Question: at which biaxial strain in the (001) plane does the maximum zone-centre phonon frequency without LO shift of CaF2 (fluorite) reach 317.3 cm⁻¹, within 1.0 cm⁻¹? Answered with SevenNet-0+D3(BJ) calculations in SevenNet. Calculations can be done at 0, +1.5, +3 and +4.5 % only.

The first run, at 0 %, gives 301.3 cm⁻¹. First run at an extreme setting: the value is too low. All remaining settings lie on one side of it. Next is +1.5 %, with a result of 307.4 cm⁻¹. Drawing a straight line through the last two results gives about +3.9 %. +4.5 % is the nearest setting and yields 325.0 cm⁻¹. From a linear estimate, the target lies at about +3.2 %. Running the nearest setting, +3 %: 317.0 cm⁻¹. That lies close enough to the target of 317.3 cm⁻¹, and the search stops here after four runs.

All runs described above are listed below in the order in which they were made.

| strain (%) | max. phonon at Γ, no LO shift (cm⁻¹) |
|---|---|
| 0 | 301.3 |
| 1.5 | 307.4 |
| 4.5 | 325.0 |
| 3 | 317.0 |